Tuning the density of Bi2Te3 (R-3m) through the biaxial strain in the (0001) plane

To find the biaxial strain in the (0001) plane at which Bi2Te3 (R-3m) attains a density of 8.01 g/cm³, within 0.01 g/cm³, we performed a series of PBE+D3(BJ) calculations with GPAW 26.7.0. Since runs are possible only at -1.6, -0.8, 0, +0.8 and +1.6 %, the answer is restricted to these values.

We began at -1.6 %, where the calculation yields 8.07 g/cm³. It is known that stretching a crystal usually lowers its density. As the current result was too high, this pointed to -0.8 % as the next setting, and the run there gave 8.01 g/cm³. This value lies within the tolerance, so the search was complete after two runs.